La2MgWO6 (R-3): the biaxial strain in the (11-20) plane that gives the wanted volume per atom

For La2MgWO6 (R-3), the biaxial strain in the (11-20) plane giving a volume per atom of 13.43 Å³ (within 0.02 Å³) is determined by a series of PET-OMat-S runs in UPET. Calculations are available for 0, +1.2, +2.4 and +3.6 % only.

The search is started at 0 %, which gives 13.06 Å³. The result is too low, and stretching a crystal usually gives it more volume. The next setting is therefore +2.4 %, for which 13.28 Å³ is obtained. Linear estimation from the last two results gives about +4.0 %. At +3.6 %, the nearest setting available, 13.42 Å³ is obtained. The target is thus met within the tolerance after three runs.

For reference, the runs are collected below in chronological order.

```
strain (%),volume per atom (Å³)
0,13.06
2.4,13.28
3.6,13.42
```